Out of 9 films that contain calcium, I wanted one whose ionisation energy came to 4.903 eV within 0.100 eV. I ran PBEsol calculations in VASP, one candidate after another.

Values of band gap for all candidates were available from earlier calculations, as follows:

| candidate | crystal structure | film | band gap (eV) |
|---|---|---|---|
| Ca3AsN(001) | Pnma | 6.6 Å | 0.585 |
| CaI2(001) | Pnnm | 4.5 Å | 4.130 |
| CaCd2As2(11-20) | P-3m1 | 4.4 Å | 1.104 |
| CaCdF4(11-20) | R-3m | 5.7 Å | 3.827 |
| CaZrNi2Sb2(11-20) | R3m | 4.3 Å | 0.390 |
| CaAlInO4(11-20) | R3m | 8.5 Å | 1.951 |
| CaLiN(010) | Pnma | 7.3 Å | 0.754 |
| SrCa4O5(010) | C2/m | 6.8 Å | 2.252 |
| CaV2O6(110) | C2/m | 13.7 Å | 2.556 |

Among films that contain calcium, earlier results showed band gap and ionisation energy mostly rising together: a larger band gap usually meant a higher ionisation energy. This guided the choice.

My first pick was CaCdF4(11-20), with a result of 6.728 eV. The result was above the target, so the next candidate needed a smaller band gap. I chose CaV2O6(110) (2.556 eV), which gave 7.363 eV. The step to CaV2O6(110) led away from the target, against expectation, so the band gap did not tell the whole story. The search continued. Since the value was too high, I went for CaLiN(010), with a smaller band gap of 0.754 eV. It came out at 3.048 eV. A linear estimate from the previous two results put the target at a band gap near 1.529 eV. Next was CaAlInO4(11-20), whose band gap of 1.951 eV was the closest left, and it came out at 4.952 eV. That was within the tolerance of the target, so this crystal was the one I was looking for.